This search looks among 11 crystals that contain silicon for one with a mean nearest-neighbour distance of 2.62 Å, within 0.04 Å. Candidates are calculated one by one with PET-OMat-S in UPET. The candidates and their known mean atomic masses are listed below.

| candidate | structure | mean atomic mass (u) |
|---|---|---|
| Lu2Pd2Si | P4/mbm | 118 |
| ZrSi | Cmmm | 60 |
| VOs2Si | Heusler | 115 |
| HfVSiGe | Pmm2 | 83 |
| YInSi2O7 | C2 | 34 |
| Zr2SiGeO8 | P-4m2 | 34 |
| Ti3Nb3SiGe2 | P-62m | 66 |
| Si4GePbN8 | I-4 | 36 |
| Hf3SiN4 | Pm-3m | 77 |
| Mn4Co2SiSn | P-4m2 | 61 |
| HfMoSi2C4 | P3m1 | 47 |

We choose candidates using a trend in earlier results for crystals that contain silicon. In these, the mean nearest-neighbour distance is mostly larger when the mean atomic mass is higher.

1. The search begins with Zr2SiGeO8. Its mean nearest-neighbour distance is 1.74 Å.
2. This is under the target. Next is VOs2Si, with a higher mean atomic mass of 115 u. The result is 2.59 Å.

This is the crystal we were looking for. No more candidates are needed.